A search among crystals that contain gadolinium for a given volume per atom

Among 13 crystals that contain gadolinium, one with a volume per atom of 21.1 Å³, within 0.5 Å³, is sought. Candidates are calculated one at a time with MACE-MPA-0 in MACE. The candidates and their known mean atomic mass are these:

```
candidate     structure  mean atomic mass (u)
LaGdO3             P3m1                    69
GdTl3        Cu3Au type                   193
GdErV2O8          I-4m2                    46
Gd4BiSbC4        P4/mmm                   101
Gd4BiSbO4        P4/mmm                   102
GdCdHg         P6_3/mmc                   157
Gd2YSbC          P4/mmm                   107
GdScO3             Pnma                    50
GdRu3Si2         P6/mmm                    86
GdLuO3            P-3m1                    76
NaGdSeS             R3m                    73
GdGa               R-3m                   113
Gd2Bi4IClO8      I4/mmm                    90
```

Since earlier results for crystals that contain gadolinium mostly pair a higher mean atomic mass with a larger volume per atom, the search is steered accordingly.

Starting with GdLuO3, the result is 13.5 Å³. This result is too low, so a crystal with a higher mean atomic mass is taken next: GdCdHg, with a mean atomic mass of 157 u. It gives 25.0 Å³. Drawn through the last two results, a straight line meets the target at a mean atomic mass of about 130 u. Nearest among those left is GdGa, at 113 u. It yields 25.5 Å³. The rule of thumb fails for GdGa, whose result moved away from the target, so more than the mean atomic mass is at work. The search goes on. Since the result is too high, GdRu3Si2 is taken next, with its lower mean atomic mass of 86 u. It gives 16.5 Å³. A linear estimate from the last two results places the target near a mean atomic mass of 100 u. The closest remaining candidate is Gd4BiSbC4 (101 u), which gives 21.0 Å³. This is the crystal in question, and no further candidates need be examined.